For NbB2 (P6/mmm), the question is which pressure gives a lattice parameter a of 3.103 Å within 0.002 Å. Each run is a PBE calculation in CP2K. Calculations are available only at 0, 2.5, 5 and 10 GPa.

A first calculation at 10 GPa yields 3.079 Å.

The current result is too low, and pressure usually shortens the lattice parameters. The search therefore moves to 5 GPa. This gives 3.094 Å.

A linear estimate through the last two points gives about 2.0 GPa, so the next run is at 2.5 GPa. It yields 3.102 Å.

The result lies within the tolerance, and the search stops here.

In the following table, the runs are listed in the order in which they were carried out.

\begin{tabular}{lr}
\hline
pressure (GPa) & a (Å) \\
\hline
10 & 3.079 \\
5 & 3.094 \\
2.5 & 3.102 \\
\hline
\end{tabular}